# A target band gap among crystals of two elements

Goal: among 11 crystals of two elements, find one whose band gap is 5.4 eV within 0.4 eV. Method: DD-RSH-CAM calculations in VASP, one candidate after another. Before these calculations, the structures had been relaxed with r2SCAN+D3(BJ), which is a different method.

The table below lists the mean atomic mass of each candidate, which is already known.

```
candidate,structure,mean atomic mass (u)
CO2,Pbcn,14.7
CO2,Pnma,14.7
Se2C,Pbcn,56.7
BeTe,P-3m1,68.3
BeSe,P-3m1,44.0
Se2C,Pnma,56.7
CS2,Pbcn,25.4
Te2C,Pbcn,89.1
CO2,R-3c,14.7
CS2,R-3c,25.4
Te2C,R-3c,89.1
```

To decide which candidate to try, we use what is known about crystals of two elements. Earlier results show that those with a higher mean atomic mass mostly have a smaller band gap.

1. First, Se2C (Pnma) is calculated. The result is a band gap of 4.1 eV.
2. To raise the result, we choose a lower mean atomic mass. The candidate BeSe (44.0 u) gives 4.3 eV.
3. The result is below the target. The next choice is a crystal with a lower mean atomic mass: CS2 (Pbcn), at 25.4 u. It gives 5.2 eV.

This crystal meets the target of 5.4 eV within the tolerance. The search ends here, after three runs.